The density of Rb2NiTe2 (Immm) is to be brought to 4.773 g/cm³, with a tolerance of 0.005 g/cm³, by varying the strain along [010] under uniaxial stress. All values are obtained from AM05 calculations in SIESTA. Only a limited set of settings is available for the calculations, namely -2, -1, 0, +1 and +2 %.

A first run is made at 0 %, and a value of 4.799 g/cm³ is obtained. It is known that stretching a crystal usually lowers its density. With the current value too high, the setting is therefore moved to +2 %, and 4.745 g/cm³ is obtained. The linear estimate from the last two runs is about +1.0 %. Since +1 % is the nearest available setting, it is chosen, and it gives 4.771 g/cm³. This is within the tolerance, and the search is ended.